## A crystal with the wanted bulk modulus among crystals of space group P3m1

This search covers 11 crystals of space group P3m1. The aim is a bulk modulus of 42.4 GPa, within 4.0 GPa, calculated with MACE-MPA-0 in MACE 0.3.16, one crystal after another. For each candidate, the volume per atom is already known from earlier calculations. The table collects these values.

```
candidate    volume per atom (Å³)
AlGaIn2Sb4                  32.84
VAlC2                       11.09
Co3Ni2Ru                    11.53
Ge3Sn5C4                    19.40
InAgSe2                     29.29
In3As2P                     28.63
Mg2Cd2SeS3                  25.78
Ge7C                        20.67
Ga4In4As5P3                 25.67
Ga3SbAs2                    25.71
SiGe7                       23.04
```

Earlier results for crystals of space group P3m1 show that those with a larger volume per atom mostly have a lower bulk modulus. This guides the choice of candidates.

1. Ga3SbAs2 goes first, with a bulk modulus of 51.7 GPa.
2. Above target, so a larger volume per atom is next: Mg2Cd2SeS3 (25.78 Å³) gives 49.2 GPa.
3. Since the value is too high, we try In3As2P, which has a larger volume per atom (28.63 Å³). Result: 57.8 GPa.
4. The result for In3As2P moves away from the target, against the rule of thumb. So the volume per atom is not all that counts, and we continue. We need a lower value and turn to InAgSe2, with a larger volume per atom of 29.29 Å³. It returns 40.6 GPa.

That matches 42.4 GPa, and the search ends with this crystal after four runs.